### Locating a target band gap within a set of crystals that contain scandium

We sought which of 11 crystals that contain scandium has a band gap of 0.860 eV, within 0.200 eV, calculating the band gap one candidate at a time with PW91 in GPAW. The geometries were taken from earlier relaxations performed with PBEsol. The previously known mean atomic masses of the candidates are collected in the following table.

```
candidate	mean atomic mass (u)
ScAl2BiO6 (R32)	40.39
LaYSc2O6 (P4/mmm)	41.37
LuScSi2O7 (C2)	35.28
YSc2Ga4InN8 (I-4m2)	42.79
YScSi2O7 (C2)	27.46
Li4ScNbN4 (P2/m)	22.16
ScFe2BiO6 (R3)	46.16
ScAlCu2O4 (P312)	32.88
Sc2BiClO4 (P4/mmm)	49.79
Sc3GaO6 (R-3)	30.06
Sc4Te3Se3 (C2)	79.95
```

For crystals that contain scandium, earlier results indicate that the band gap is mostly smaller where the mean atomic mass is higher. We use this to guide the choice.

The first candidate is LuScSi2O7, with a calculated band gap of 4.742 eV. Being too high, this led us to a candidate with a higher mean atomic mass, namely Sc2BiClO4 (49.79 u), for which the calculation gives 2.186 eV. As the result is too high, Sc4Te3Se3 was taken next because of its higher mean atomic mass, 79.95 u, and it gives 0.690 eV. Since this lies within the tolerance, this crystal is the one that was looked for, and three runs were needed in all.